The question is at which biaxial strain in the (11-20) plane the volume per atom of TaAgN2 (R-3m) reaches 13.421 Å³, within 0.020 Å³. I answered it with PET-MAD-S 1.6 calculations in UPET. We can run the calculations at -0.5, 0, +0.5 and +1 % and at no other setting.

I started at -0.5 %, which gives 13.360 Å³.

So far the value is too low. The next setting follows from the fact that stretching a crystal usually gives it more volume, which points to 0 %. Its result is 13.456 Å³.

The search ends without a match. The results for -0.5 % and 0 %, which are adjacent settings, bracket 13.421 Å³, yet both miss the tolerance. Best is 0 % with 13.456 Å³, and interpolating linearly gives about -0.18 %.